Identification of a crystal with a given change in volume per atom among lead-doped crystals

The question addressed was which of 15 lead-doped crystals attains a change in volume per atom of 1.7 %, within 0.1 %. The change in volume per atom was calculated successively for single candidates, using r2SCAN+rVV10 with the unnamed code. The distance to the site's neighbours of each candidate is known from earlier calculations and is listed below.

```
candidate    crystal structure                                                               defect  mean distance to neighbours (Å)
HgO                     P3_221                                           Pb-doped, cell of 24 atoms                           2.4440
AlGa5N6                   P3m1                                           Pb-doped, cell of 48 atoms                           2.2008
GaAgO2                  Pna2_1                                           Pb-doped, cell of 32 atoms                           2.1598
InCuO2                    R-3m                                           Pb-doped, cell of 28 atoms                           2.3658
Al2Ga3InSb6               P31m                                           Pb-doped, cell of 36 atoms                           2.9280
Al5GaAs3P3                P3m1                                           Pb-doped, cell of 48 atoms                           2.6665
Zn2GaNO2                Cmc2_1                                           Pb-doped, cell of 36 atoms                           2.2120
NbInO4                    P2/c                                           Pb-doped, cell of 24 atoms                           2.2926
AgAuTe4                   P2/c                                           Pb-doped, cell of 24 atoms                           3.1486
Y2O3                      Ia-3                                           Pb-doped, cell of 40 atoms                           2.3642
CuInS2                   P-4m2                                           Pb-doped, cell of 32 atoms                           2.7040
GaInSb2                   P3m1                                           Pb-doped, cell of 36 atoms                           2.9062
Al3In                     R-3m  Pb-doped, −1.5% biaxial strain in the (111) plane, cell of 36 atoms                           3.0115
MoP                    WC type                                           Pb-doped, cell of 36 atoms                           2.6516
InAgO2                    R-3m                                           Pb-doped, cell of 28 atoms                           2.2619
```

The selection is guided by earlier results for lead-doped crystals, in which a larger distance to the site's neighbours mostly went with a smaller change in volume per atom.

The calculations began with Pb-doped GaInSb2, whose change in volume per atom came out as 1.1 %. A result below the target was obtained, so Pb-doped CuInS2 was selected, having a smaller distance to the site's neighbours of 2.7040 Å. The calculation gave 1.8 %. The target of 1.7 % is thus met within the tolerance, and the search is concluded after two runs.